**Target maximum atomic spin moment: candidates from films with (10-10) faces**

We are looking for a crystal with a maximum atomic spin moment of 0.883 μB, give or take 0.100 μB, among 10 films with (10-10) faces. Each candidate is calculated in turn with PBE, using Quantum ESPRESSO.

From earlier work, the density of states near the Fermi level of each candidate is as follows.

| candidate | crystal structure | film | DOS within 0.2 eV of the Fermi level (states/eV per atom) |
|---|---|---|---|
| FePd(10-10) | R-3m | 4.7 Å | 0.795 |
| NbMnP2(10-10) | P-3m1 | 5.7 Å | 0.633 |
| Nb3Mn3As4P2(10-10) | – | 9 Å, P at the surface | 0.710 |
| Ni2Pd(10-10) | CdI2 type | 6.9 Å | 1.698 |
| Fe2Si(10-10) | P-3m1 | 6.8 Å | 0.778 |
| MnBi(10-10) | NiAs type | 7.5 Å | 0.492 |
| CoRu3(10-10) | – | 9 Å, Co at the surface | 1.269 |
| Ni(10-10) | hcp | 4.3 Å | 2.069 |
| Co2Pd(10-10) | P6_3/mmc | 7.2 Å | 1.395 |
| CoRu(10-10) | P-3m1 | 6.9 Å | 1.298 |

The choice is steered by earlier results for films with (10-10) faces, in which density of states near the Fermi level and maximum atomic spin moment mostly move in opposite directions, a higher density of states near the Fermi level going with a smaller maximum atomic spin moment.

We begin with MnBi(10-10). Its maximum atomic spin moment is calculated as 3.692 μB.

Above target, hence a candidate with a higher density of states near the Fermi level: Ni(10-10), with 2.069 states/eV per atom, giving 0.830 μB.

That is the one. Two runs in all.